Which of 8 crystals that contain lanthanum has an effective hole mass of 6.9 mₑ, within 0.1 mₑ? The effective hole mass is computed one candidate at a time with optB86b-vdW in VASP 6.6.1. The crystal structures used here were relaxed with PBEsol first.

Earlier calculations give the band gap of each candidate:

```
candidate	structure	band gap (eV)
LaLuAl2O6	I-42m	3.912
LaScInBiO6	Pm	2.106
LaScAl2O6	I-42m	3.116
LaYAl2O6	I-42m	3.710
LaScAlBiO6	Pm	1.972
LaYScBiO6	Pm	2.082
La2ScAlO6	P4/mmm	2.967
LaNbO4	P-4m2	1.349
```

The choice uses a trend from earlier results for crystals that contain lanthanum: where the band gap is larger, the effective hole mass is mostly smaller.

1. I started with LaYScBiO6. Its effective hole mass comes out as 2.4 mₑ.
2. As the value fell short of the target, LaNbO4, whose band gap is smaller at 1.349 eV, was calculated next and gave 6.9 mₑ.

It matches 6.9 mₑ, which ends the search after two runs.